# Required biaxial strain in the (0001) plane for a given strain normal to the plane of Ta2C (CdI2 type)

For Ta2C (CdI2 type) I looked for the biaxial strain in the (0001) plane that gives a strain normal to the plane of 1.105 %, accepting a deviation of up to 0.100 %. The calculations were done with PBE in CP2K. My runs are limited to -2, -1, +1 and +2 %.

The first run, at +1 %, gives −0.538 %.

It is known that a crystal that is stretched in a plane usually gets thinner across it. The value I have is too low, so I stepped to −1 % on the appropriate side and obtained 0.569 %.

The straight line through the last two results meets the target at about −2.0 %. At −2 %, the closest setting, the result is 1.169 %.

This is close enough to the target of 1.105 %, and the search ends after three runs.

All runs from the steps above appear below in chronological order.

```
strain (%)  normal strain (%)
1                      −0.538
−1                      0.569
−2                      1.169
```